I have 11 crystals that contain zinc to choose from, and I want one with a band gap of 5.670 eV within 0.200 eV. I compute the band gap for one candidate at a time, with HSE06@PBE in GPAW. Before these calculations, the structures had been relaxed with LDA. Here is the mean atomic mass of every candidate, known in advance.

| candidate | mean atomic mass (u) |
|---|---|
| MgZn2Te3 (Imm2) | 89.6 |
| Mg7ZnO8 (Cmmm) | 22.7 |
| ZnCdHgS3 (Imm2) | 79.1 |
| Zn4Si3GeN8 (P-4) | 33.2 |
| Zn4WO7 (F-43m) | 46.4 |
| ZnSnP2 (Aem2) | 61.5 |
| Zn2SiGeN4 (P2_1) | 35.9 |
| Mg6ZnCdSe8 (Cmmm) | 59.7 |
| MgZn2Se3 (Imm2) | 65.3 |
| MgHf2ZnO6 (R3) | 54.3 |
| Ta2Zn4O9 (P-3c1) | 51.2 |

Earlier results for crystals that contain zinc show that those with a higher mean atomic mass mostly have a smaller band gap, and I used this to guide my choice.

Starting with Zn4Si3GeN8, I get 4.649 eV for the band gap. The value is too low. So the next pick is Mg7ZnO8, whose mean atomic mass is lower, at 22.7 u. It gives 5.738 eV. This crystal is the one that matches the target of 5.670 eV, so the search is complete.